## Biaxial strain in the (0001) plane required for a given density of MnCoSn2O6 (R3)

The target is a density of 6.49 g/cm³ ± 0.02 g/cm³ for MnCoSn2O6 (R3). The biaxial strain in the (0001) plane is varied, and each setting is evaluated with rigid-ion Morse in LAMMPS. The runs are restricted to the settings -3.6, -2.4, -1.2 and 0 %.

The first run, at 0 %, gave 6.35 g/cm³. Because stretching a crystal usually lowers its density, a result that is too low indicates on which side the next setting lies. -1.2 % was therefore run, giving 6.45 g/cm³. Since the target was approached but not reached, the setting was taken further to -2.4 %, where 6.55 g/cm³ was obtained. No setting meets the target. The target of 6.49 g/cm³ lies between the results for the neighbouring settings -2.4 % and -1.2 %, but neither is within the tolerance. The closest result, 6.45 g/cm³, was obtained with -1.2 %. Linear interpolation between the two results reaches the target at about -1.7 %.

The runs are summarised below in chronological order.

```
strain (%)  density (g/cm³)
0                      6.35
-1.2                   6.45
-2.4                   6.55
```